Calculations with HSE06, run in VASP 6.6.1, are used to find the strain along [0001] under uniaxial stress that brings the minimum direct gap of Li2TiWO6 (R3) to 4.218 eV, allowing 0.003 eV either way. The crystal structures had already been relaxed with PBE before these calculations were made. Any answer has to come from a short list, since runs are available at -2.4, -1.2, 0, +1.2 and +2.4 % and nowhere in between.

A first calculation at +1.2 % comes out at 4.272 eV. Too high, then. Since one result says nothing about the direction of change, a further run follows at +2.4 %, producing 4.301 eV.

Drawing a straight line through the two most recent results puts the target near -1.0 %. We run at -1.2 %, the closest setting on offer, and get 4.227 eV. The last step went the right way but not far enough, so the next run is at -2.4 %, further on. It gives 4.212 eV. Neither -2.4 % nor -1.2 % will do, although the target of 4.218 eV sits between their results. These are neighbouring settings, so nothing in between is available. The best that can be offered is -2.4 %, at 4.212 eV, while a linear estimate places the ideal setting near -1.9 %.